Tuning the in-plane stress of ZrHfNb2O8 (Amm2) through the biaxial strain in the (001) plane

For ZrHfNb2O8 (Amm2), the biaxial strain in the (001) plane is varied until the in-plane stress reaches 9.19 GPa within 1.00 GPa. Each run is a PBEsol calculation in VASP. Results are available for -2, -1, +1 and +2 %, and nowhere in between.

The search opens with a run at -1 %, which gives -6.22 GPa. The value so far is too low. Since more stretching needs more tensile stress, the next run uses +1 %, which gives 5.89 GPa. A straight line through the last two runs reaches the target at about +1.5 %. The nearest available setting is +2 %, which gives 11.44 GPa. No setting meets the tolerance. The target of 9.19 GPa lies between the results for +1 % and +2 %, which are neighbouring settings, but neither is close enough. The closer one is +2 %, with 11.44 GPa. A straight line between the two results reaches the target at about +1.6 %.